# Selecting among crystals of space group Imm2 by density

The aim is a crystal among 8 crystals of space group Imm2 whose density is 4.3 g/cm³, within 0.1 g/cm³. The density is obtained with vdW-DF in SIESTA 5.4.2 for one candidate after another. For each candidate, the mean atomic mass is known in advance:

```
candidate,mean atomic mass (u)
TiVO4,27.13
NaLi2Ag2F5,34.76
ScAl2InO6,30.97
NbVN2,42.97
Cd5TeSeS3,86.48
Na2LiAg2F5,36.37
SiC3,16.03
BaTiSnPbO6,60.71
```

Among crystals of space group Imm2, a higher mean atomic mass has mostly gone with a higher density in earlier results. The search uses this to pick the next candidate.

A first calculation for TiVO4 yields 3.8 g/cm³.

Too low, so the search moves to a higher mean atomic mass. Na2LiAg2F5, with 36.37 u, gives 4.2 g/cm³.

This is the crystal that was looked for, and the search ends.